The runs below seek the biaxial strain in the (001) plane at which TaNbO5 (Pm) has a band gap of 2.91 eV, within 0.02 eV. All of them were carried out with HSE06 in Quantum ESPRESSO 7.5. The crystal structures used here had already been relaxed with r2SCAN before these calculations were run. Calculations in this data set can be run only at 0, +0.8, +1.6 and +2.4 %, and no intermediate settings are available.

Starting at 0 %, the value obtained is 3.10 eV. The search began at one end of the settings, where the result turned out too high. Only one direction was left open after that, and the following run, at +0.8 %, gave 2.92 eV. The result falls within the tolerance around the target 2.91 eV, which ended the search after two runs.